This section determines the biaxial strain in the (001) plane at which La4N3F3 (P2/m) has a volume per atom of 17.46 Å³, within 0.03 Å³, using PET-MAD-S 1.6 in UPET 0.3.1. At present, runs can be set up at -4.5, -3, -1.5 and 0 % only.

The first run, at −3 %, gives 17.25 Å³. It is known that stretching a crystal usually gives it more volume. As the current value is too low, the next setting is 0 %, and it gives 17.67 Å³.

The last two runs, joined by a straight line, point to about −1.5 %. Taking the nearest setting, −1.5 %, gives 17.45 Å³. This lies within the tolerance, and the search ends here.

In the table that follows, each run is given in the order in which it was performed.

<table>
<tr><th>strain (%)</th><th>volume per atom (Å³)</th></tr>
<tr><td>−3</td><td>17.25</td></tr>
<tr><td>0</td><td>17.67</td></tr>
<tr><td>−1.5</td><td>17.45</td></tr>
</table>